The aim was to find which of 11 crystals of space group I-4 that contain phosphorus had an elastic constant C12 of 51 GPa, within 1 GPa. The elastic constant C12 was calculated for one candidate at a time with PET-OMAD-S in UPET 0.3.1.

Earlier calculations had already given the formation energy for every candidate. These values are shown in the table.

<table>
<tr><th>candidate</th><th>formation energy (eV/atom)</th></tr>
<tr><td>Zn2GeSnP4</td><td>−0.19</td></tr>
<tr><td>AlPS4</td><td>−0.58</td></tr>
<tr><td>ZnBeGeSnP4</td><td>−0.21</td></tr>
<tr><td>AlGa4P5</td><td>−0.43</td></tr>
<tr><td>Cu2GeSnP4</td><td>−0.03</td></tr>
<tr><td>NaLiAsPN4</td><td>−0.45</td></tr>
<tr><td>Mg2GeSnP4</td><td>−0.29</td></tr>
<tr><td>Cd2SiSnP4</td><td>−0.14</td></tr>
<tr><td>Li2CuPS4</td><td>−0.75</td></tr>
<tr><td>CuAg2PS4</td><td>−0.24</td></tr>
<tr><td>Al5AsP4</td><td>−0.54</td></tr>
</table>

For crystals of space group I-4 that contain phosphorus, earlier results indicated that the elastic constant C12 was mostly higher when the formation energy was higher. Candidates were picked on that basis. Candidate 1, CuAg2PS4, gave an elastic constant C12 of 69 GPa. Too high. A lower formation energy was sought, and AlGa4P5, at −0.43 eV/atom, gave 49 GPa. The result lay below the target. The next candidate, Mg2GeSnP4, had a higher formation energy (−0.29 eV/atom) and gave 50 GPa. This was the crystal sought, and the search for 51 GPa ended after three runs.